I searched for the pressure at which the calculated lattice parameter c of GePbCO6 (P2) equals 5.051 Å within 0.009 Å. All runs used PBE in GPAW. I could run the calculations only at the following settings: 0, 2.5, 5 and 7.5 GPa.

The first run, at 0 GPa, gave 5.179 Å. The last result was too high, and because pressure usually shortens the lattice parameters, the following run used 5 GPa. It returned 5.053 Å. Since this value lies within the tolerance, no further runs were needed, and the search took two runs in total.